**Matching a required minimum direct gap among crystals of space group P6_3/mmc**

Which of 9 crystals of space group P6_3/mmc has a minimum direct gap of 1.036 eV, within 0.040 eV? The minimum direct gap is calculated with LDA in FLEUR MaX-R8.1, one candidate at a time. The crystal structures were relaxed with PBE+D3(BJ) beforehand. The mean atomic mass of each candidate is already known:

| candidate | mean atomic mass (u) |
|---|---|
| WO2 | 71.95 |
| MoSe2 | 84.63 |
| GeC | 42.32 |
| MoS2 | 53.36 |
| CuBr | 71.72 |
| ZnO | 40.69 |
| WSe2 | 113.93 |
| WS2 | 82.65 |
| NiO2 | 30.23 |

Earlier results for crystals of space group P6_3/mmc show that those with a higher mean atomic mass mostly have a larger minimum direct gap. This guides the choice among the candidates. The calculation for WS2 comes first and yields 1.810 eV. To lower the result, a crystal with a lower mean atomic mass is taken: GeC (42.32 u). Its result is 1.194 eV. A straight line through the last two results puts the target at a mean atomic mass of about 31.98 u. Of the crystals left, NiO2 comes nearest (30.23 u) and gives 1.034 eV. Its result meets the target of 1.036 eV within the tolerance, and the search among the crystals ends.